**Matching a target Fermi velocity within crystals that contain copper**

I search 11 crystals that contain copper for a Fermi velocity of 7.63 ×10⁵ m/s, within 0.30 ×10⁵ m/s, calculating each candidate in turn with WC in SIESTA. The table gives the mean nearest-neighbour distance of each candidate, taken from earlier calculations.

| candidate | structure | mean nearest-neighbour distance (Å) |
|---|---|---|
| CdCuO2 | R3m | 2.0053 |
| CuPtSn2 | P-3m1 | 2.6714 |
| CoCu3 | Imm2 | 2.4370 |
| ZnCuS2 | C2/m | 2.3358 |
| CoCu | CsCl type | 2.4243 |
| Cu3Ag | I4/mmm | 2.6211 |
| AlCu2Ru | F-43m | 2.5366 |
| AlCu2Ag | F-43m | 2.6040 |
| ZrZnCu2 | Heusler | 2.6426 |
| AlNiCuRu | P4mm | 2.4837 |
| NiCuRu2 | Pmmm | 2.5371 |

In earlier results for crystals that contain copper, the Fermi velocity was mostly higher when the mean nearest-neighbour distance was larger. This guides the search.

The search begins with CoCu3. Its Fermi velocity is 3.00 ×10⁵ m/s.

That is too low, so I take a crystal with a larger mean nearest-neighbour distance next: ZrZnCu2, whose mean nearest-neighbour distance is 2.6426 Å. It gives 5.65 ×10⁵ m/s.

The result is below the target. Next is CuPtSn2, with a larger mean nearest-neighbour distance of 2.6714 Å, which gives 9.41 ×10⁵ m/s.

No untried candidate has a mean nearest-neighbour distance in the window from 2.6426 Å to 2.6714 Å, which is where the results and the search rule point. I therefore end the search after three runs. The nearest value came from CuPtSn2: 9.41 ×10⁵ m/s.